This section records a search among 10 crystals that contain germanium for one with a band gap of 4.4 eV, with a tolerance of 0.1 eV. Candidates are calculated one after another with AM05 using Quantum ESPRESSO 7.5. All crystal structures were relaxed beforehand with PBE.

The table below gives the known mean atomic mass of each candidate.

| candidate | structure | mean atomic mass (u) |
|---|---|---|
| Sr6SiGeO2 | Imm2 | 66 |
| Si4Ge | R3m | 37 |
| Si3GeO8 | P3 | 24 |
| Ge9Sn | Imm2 | 77 |
| ZrGe | Pnma | 82 |
| NiPtSiGe | Pm | 89 |
| La2GePbO6 | I4/m | 65 |
| ZrTiGe2 | Pmn2_1 | 71 |
| WMoSi2Ge2 | P4mm | 80 |
| SiGeO4 | R-3m | 27 |

Earlier results for crystals that contain germanium show that those with a higher mean atomic mass mostly have a smaller band gap. This trend, which holds for crystals that contain germanium, guides the choice of candidates. The first calculation, for Ge9Sn, yields 0.0 eV. This is too low, so the next candidate has a lower mean atomic mass: SiGeO4, with 27 u. It gives 3.7 eV. The value is too low. A crystal with a lower mean atomic mass is taken next, Si3GeO8 (24 u), and gives 4.4 eV. The crystal sought has therefore been found, after three runs.